### Target mean nearest-neighbour distance of AlGaIn2N4 (P3m1): scan over biaxial strain in the (0001) plane

We searched for the biaxial strain in the (0001) plane that brought the mean nearest-neighbour distance of AlGaIn2N4 (P3m1) to 1.9978 Å, within 0.0005 Å, using PBEsol calculations in Quantum ESPRESSO. Only the settings -1, -0.5, 0, +0.5 and +1 % were accessible to the calculations.

Starting at 0 %, the calculation returned 1.9922 Å. Because stretching a crystal usually moves its atoms apart, a value that was too low pointed towards +0.5 %. The run at +0.5 % gave 1.9949 Å. The last two runs, joined by a straight line, pointed to about +1.04 %. The next run was therefore made at +1 %, the nearest available setting, and gave 1.9977 Å. With this result inside the tolerance, the search was complete after three runs.

All runs made so far are collected in the following table in the order they were carried out.

```
strain (%)  mean nearest-neighbour distance (Å)
0                                        1.9922
0.5                                      1.9949
1                                        1.9977
```